Calculations with PET-MAD-S 1.6 in UPET 0.3.1, one candidate at a time, look for an elastic constant C11 of 48 GPa within 4 GPa among 10 crystals with the cubic perovskite structure.

Known formation energies of the candidates, taken from earlier calculations, are listed below.

| candidate | formation energy (eV/atom) |
|---|---|
| AgHgH3 | 0.7370 |
| RbMgF3 | -3.5665 |
| CsHgF3 | -2.2258 |
| CsScBr3 | -1.9593 |
| CsCdF3 | -2.7510 |
| KMgF3 | -3.6049 |
| CsZnF3 | -2.7742 |
| MgAgF3 | -2.7790 |
| CsCdCl3 | -1.8013 |
| CsSnF3 | -2.6239 |

In earlier results for crystals with the cubic perovskite structure, formation energies and elastic constants C11 mostly move in opposite directions: a higher formation energy usually means a lower elastic constant C11. This guides the choice. The first candidate, CsCdCl3, gives 61 GPa. The value is above the target, so the next candidate has a higher formation energy. This is AgHgH3 (0.7370 eV/atom), which gives 49 GPa. Close enough to 48 GPa, so this is the crystal sought.